**The biaxial strain in the (0001) plane that gives TiPS3 (R-3) a chosen in-plane stress**

This entry records a search for the biaxial strain in the (0001) plane at which TiPS3 (R-3) attains an in-plane stress of 2.93 GPa to within 0.30 GPa, using PBE+D3(BJ) in VASP 6.6.1. For this question the available runs cover -2, -1, +1 and +2 % only.

Starting at -1 %, the calculation gives -1.53 GPa.

So far the result is too low. It is known that more stretching needs more tensile stress, so +2 % is the natural next step, and it gives 2.82 GPa. The value is close enough to the target of 2.93 GPa, which ends the search after two runs.